**Searching crystals that contain calcium for a chosen mean nearest-neighbour distance**

One by one, 9 crystals that contain calcium are calculated with PBE in VASP 6.6.1, with the goal of finding a mean nearest-neighbour distance of 2.1335 Å within 0.0400 Å. The known mean atomic mass of each candidate is shown below.

| candidate | structure | mean atomic mass (u) |
|---|---|---|
| Ca2Zn2SeS3 | P3m1 | 48.26 |
| Ba2CaHf3O9 | Amm2 | 66.28 |
| Ca2NdIn | Heusler | 84.80 |
| CaZnFe4O8 | R3m | 32.63 |
| CsCaIBr2 | Pmma | 91.94 |
| Ca2LiInO4 | P4/mmm | 33.24 |
| CaCdSn6S8 | P-42m | 70.08 |
| BaCaZr2O6 | Amm2 | 45.59 |
| CaZnCd | Ima2 | 72.62 |

Earlier results give a useful pointer here: among crystals that contain calcium, those with a higher mean atomic mass tend, in most cases, to have a larger mean nearest-neighbour distance as well.

For CaZnFe4O8, the first candidate, the calculated mean nearest-neighbour distance is 1.9708 Å. This is too low, so a crystal with a higher mean atomic mass is chosen next: BaCaZr2O6, with a mean atomic mass of 45.59 u. It gives 2.1674 Å. The search thus ends with this crystal, which matches the target of 2.1335 Å within the tolerance. In total it took two runs.